## Search over biaxial strain in the (001) plane for a target density of Ti3NbO8 (Immm)

The aim is to find the biaxial strain in the (001) plane at which Ti3NbO8 (Immm) has a density of 4.54 g/cm³ to within 0.01 g/cm³. Each run is a PET-OMat-S calculation in UPET. Calculations are available only at -1.5, -1, -0.5 and 0 %.

The first run, at -1 %, gives 4.61 g/cm³. The current value is too high. It is known that stretching a crystal usually lowers its density. Accordingly, -0.5 % comes next and yields 4.57 g/cm³. A straight line through the last two results puts the target near -0.12 %. We run the nearest available setting, 0 %, and get 4.54 g/cm³. This is within the tolerance, so the search ends after three runs.